## Finding the pressure at which ZrTiO4 (I4_1md) reaches a target change in volume per atom

We want the pressure at which ZrTiO4 (I4_1md) has a change in volume per atom of -1.272 %. A tolerance of 0.200 % is allowed. The runs use PBEsol in VASP. Only 3, 6, 9 and 12 GPa can be used as settings.

We start at 6 GPa. The result is -2.651 %.

Too low. With one point the direction is unclear. A second run at 9 GPa gives -3.838 %.

The linear estimate from the last two runs is about 2.5 GPa. We take 3 GPa, the closest available setting. The result is -1.377 %.

Close enough. The search stops after three runs.